For Si5SnC6 (R3), which strain along [1-100] under uniaxial stress gives a mean nearest-neighbour distance of 1.9258 Å within 0.0004 Å? Calculations with GFN1-xTB in tblite decide. Restriction: the setting is limited to -2.25, -1.5, -0.75 and 0 %.

First run, at −2.25 %: 1.9228 Å. The value so far is too low. Since stretching a crystal usually moves its atoms apart, the next setting is −1.5 %, on the side this indicates. It gives 1.9256 Å. The result lies within the tolerance around the target 1.9258 Å. The search stops after two runs.